At which strain along [010] under uniaxial stress does the minimum direct gap of MgGa2O4 (Imma) come to 5.16 eV, within 0.01 eV? Calculations with GLLB-SC in GPAW answer this. The crystal structures come from an earlier relaxation with a different method, r2SCAN. Only the settings -2.4, -1.6, -0.8 and 0 % are available for this search.

At 0 %, the first calculation gives 5.11 eV. The first result, from a setting at the end of the range, lies below the target. The remaining settings all lie on one side, and the search picks -1.6 % from them. This run returns 5.21 eV. A linear estimate from the last two runs puts the target near -0.80 %. The run at -0.8 %, the closest setting available, gives 5.16 eV. This lies within the tolerance, so the search stops here.